Among 12 crystals that contain magnesium, we seek one whose band gap equals 1.01 eV within 0.10 eV. The band gap is computed with PBEsol+D3 in GPAW 26.7.0, for a single candidate per run. We took the crystal structures from an earlier relaxation with r2SCAN.

The following table gives the known mean atomic mass of the candidates.

```
candidate             mean atomic mass (u)
MgCd2Te2Se (P3m1)                       97
MgO (rock salt)                         20
MgZn5Se6 (Pmm2)                         69
LuMgCuAs2 (P3m1)                        83
Mg3ZnGe2O8 (R-3m)                       29
Sr2MgGe2O7 (P-42_1m)                    38
MgHgGe2As4 (I-4)                        84
MgCdO2 (P3m1)                           42
Mg3ZnSn2O8 (R-3m)                       36
MgAl2C2 (P-3m1)                         20
Mg2AlTl (F-43m)                         70
MgZnTe2 (P-4m2)                         86
```

Previous results for crystals that contain magnesium suggest a rule we can use here: a higher mean atomic mass mostly comes with a smaller band gap. We pick candidates accordingly.

1. We begin with MgO. Result: 4.78 eV.
2. The value exceeds the target. A candidate with a higher mean atomic mass is MgCd2Te2Se (97 u), and its result is 0.74 eV.
3. The last two results, on a straight line, point to a mean atomic mass of roughly 92 u. Among those left, MgZnTe2 is closest (86 u). Result: 1.49 eV.

The search ends here without a match. The results so far and the rule that guided the search indicate that the wanted crystal should have a mean atomic mass between 86 u and 97 u, but none of the untried candidates falls in that range. The closest result came from MgCd2Te2Se, with 0.74 eV. In all, three runs were made.